### Finding the share of Sb replaced by P that gives Al4SbAs3 (Pmm2) a chosen lattice parameter b

The goal is the share of Sb replaced by P at which Al4SbAs3 (Pmm2) has a lattice parameter b of 8.1122 Å, to within 0.0100 Å. Each run uses PBE in VASP 6.6.1. The choice of setting is limited to 0, 33.3, 66.7 and 100 %.

Start at 100 %. This gives 8.0307 Å.

The result is too low, and the first run sat at the edge of the range. So only one direction is left. Running 66.7 % gives 8.1159 Å. Close enough to the target of 8.1122 Å. The search ends after two runs.